**GaSe (R3m): finding the biaxial strain in the (0001) plane that gives a target effective electron mass**

This section finds the biaxial strain in the (0001) plane that gives GaSe (R3m) an effective electron mass of 0.094 mₑ, within 0.005 mₑ. All runs used PBE+D3(BJ) as implemented in VASP 6.6.1. Only -2, -1, 0, +1 and +2 % are available as settings for the runs.

The run at −2 % gives 0.303 mₑ. Since the first run used an extreme setting and came out too high, the search could only continue in one direction. −1 % was next and gave 0.115 mₑ. The value moved toward the target but did not reach it. The next run, at 0 %, gives 0.105 mₑ. From a straight line through the last two results, the target lies at about +1.1 %. At +1 %, the closest setting, the value is 0.092 mₑ. The result is close enough to 0.094 mₑ, so no further runs were needed.